Zn3Cd2Se2S3 (R3m): the strain along [0001] under uniaxial stress that gives a wanted volume per atom

We searched for the strain along [0001] under uniaxial stress that brings the volume per atom of Zn3Cd2Se2S3 (R3m) to 23.29 Å³ within 0.01 Å³, using Stillinger-Weber in LAMMPS. No setting other than 0, +0.8, +1.6 and +2.4 % can be run.

The run at 0 % comes first and gives 23.03 Å³. +0.8 % is run next, because the value is too low and stretching a crystal usually gives it more volume. It gives 23.12 Å³.

A linear estimate from the last two runs puts the target at about +2.31 %, so we run the closest setting, +2.4 %, and get 23.29 Å³. The target, 23.29 Å³, is met within tolerance, and the search ends.

Every run, listed in the order it was made:

| strain (%) | volume per atom (Å³) |
|---|---|
| 0 | 23.03 |
| 0.8 | 23.12 |
| 2.4 | 23.29 |